Adjustment of pressure to reach a set shortest interatomic distance for Mg2Sn (Fm-3m)

The question was at which pressure the shortest interatomic distance of Mg2Sn (Fm-3m) would be 2.728 Å, with a tolerance of 0.020 Å. It was answered by runs with PBE in the unnamed code. Only the settings -2, -1, 0, 0.9, 2.1, 4.5, 9, 15, 22.5 and 30 GPa were open to calculation.

Starting at -2 GPa, the calculation returned 3.007 Å. 2.1 GPa was tried next and gave 2.906 Å. It had been chosen because the value was too high and because pressure usually brings the atoms closer together. A straight line through the last two runs reached the target at about 9.33 GPa. The nearest available setting, 9 GPa, gave 2.800 Å. From the last two runs, a linear estimate placed the target at roughly 13.69 GPa. The nearest setting available was 15 GPa, which gave 2.735 Å. This was within the tolerance, and the search ended.

A record of all runs, kept in the order in which they were made, follows.

| pressure (GPa) | shortest distance (Å) |
|---|---|
| -2 | 3.007 |
| 2.1 | 2.906 |
| 9 | 2.800 |
| 15 | 2.735 |